The goal is the biaxial strain in the (0001) plane at which MgZn4O5 (R3m) has a density of 4.92 g/cm³, to within 0.01 g/cm³. Each run uses MACE-MPA-0+D3(BJ) in MACE 0.3.16. Calculations can be done for 0, +1.5, +3 and +4.5 % and for no other setting.

Start at +4.5 %. This gives 4.75 g/cm³. Current value: too low. Because stretching a crystal usually lowers its density, we move to +3 %. Result: 4.84 g/cm³.

A straight line through the last two results points to +1.7 %. The nearest setting we can use is +1.5 %. It gives 4.93 g/cm³. That is within the tolerance, so no further run is needed. Total: three runs.